**Search among crystals of the CdI2 type for a crystal with a given volume per atom**

The aim is to find, among 10 crystals of the CdI2 type, a crystal whose volume per atom is within 0.6 Å³ of 20.5 Å³. Each candidate is calculated in turn with r2SCAN in VASP 6.6.1.

Known values of mean atomic mass for the candidates are given below.

| candidate | mean atomic mass (u) |
|---|---|
| SnO2 | 50.2 |
| ZrS2 | 51.8 |
| TiSe2 | 68.6 |
| TiTe2 | 101.0 |
| HfS2 | 80.9 |
| TiS2 | 37.3 |
| TaSe2 | 113.0 |
| CdF2 | 50.1 |
| CdI2 | 122.1 |
| PtTe2 | 150.1 |

Previous results for crystals of the CdI2 type link a higher mean atomic mass mostly to a larger volume per atom, and the choice is based on this.

The first candidate, ZrS2, gives 23.9 Å³.

Being too high, the result calls for a lower mean atomic mass. TiS2, with 37.3 u, gives 20.2 Å³.

TiS2 gives 20.2 Å³, which meets the target of 20.5 Å³ after two runs.